### Search over biaxial strain in the (0001) plane for a wanted mean nearest-neighbour distance in GaN (wurtzite)

Runs with PBE+D3(BJ) in SIESTA are to find the biaxial strain in the (0001) plane at which the mean nearest-neighbour distance of GaN (wurtzite) is 1.9435 Å, within 0.0020 Å. Only -1.5, -0.75, 0, +0.75 and +1.5 % are available as settings.

The first setting, 0 %, gives 1.9616 Å.

Value too high. Because stretching a crystal usually moves its atoms apart, the search moves to −0.75 %. Result: 1.9526 Å.

A straight line through the last two runs reaches the target near −1.51 %. The nearest available setting is −1.5 %, which gives 1.9438 Å.

The target of 1.9435 Å is met within tolerance, so the search stops here.